Screening films that contain cobalt for a prescribed net spin moment per atom

Which of the 12 films that contain cobalt has a net spin moment per atom of 1.2 μB? A result within 0.1 μB is accepted, and the net spin moment per atom is obtained for each candidate separately from PBEsol calculations in GPAW. The table below lists the density of states near the Fermi level of the candidates, taken from earlier calculations.

```
candidate,crystal structure,film,DOS within 0.2 eV of the Fermi level (states/eV per atom)
CoPt(001),P2/m,6.5 Å,1.2
FeCo2NiB4(010),–,"8 Å, Ni at the surface",0.7
BeCo(110),CsCl type,7.3 Å,1.0
FeCo4(100),C2/m,7.1 Å,1.0
CoCuPt(11-20),P3m1,6.6 Å,1.1
Mn2CoPd(110),P4/mmm,6.2 Å,1.0
NaCoO2(010),Pmmn,6.5 Å,0.6
Co3Ni(110),P4/mmm,6.9 Å,1.2
Co2Ag(110),I4/mmm,7.5 Å,0.8
CoNi2Cu2Ru(100),–,"12 Å, Ru at the surface",1.0
MnCo2Si(110),Heusler,5.9 Å,0.8
CoRuSiGe(100),P2_1,9.2 Å,0.5
```

The selection is guided by earlier results for films that contain cobalt, in which a higher density of states near the Fermi level mostly accompanies a larger net spin moment per atom.

For BeCo(110), taken first, the net spin moment per atom comes out as 0.3 μB.

As the result is too low, CoPt(001) is taken next, its density of states near the Fermi level of 1.2 states/eV per atom being higher. The calculation gives 1.2 μB.

The search is concluded here, as this crystal gives the required value.